At which biaxial strain in its plane does GeSb2Te4 (single layer) have a minimum direct gap of 0.49 eV, within 0.01 eV? We answer this question with PBEsol calculations in VASP 6.6.1. The calculations are possible at -2, -1, 0, +1 and +2 % and at no other setting.

At 0 %, our first run yields 0.53 eV. Because the result is too high and one run gives no direction, we add a run at +2 %, which yields 0.44 eV. We fit a straight line to the last two runs and find the target at roughly +0.9 %. Running at +1 %, the nearest available setting, gives 0.49 eV. This meets the target of 0.49 eV within the tolerance, and the search finishes after three runs.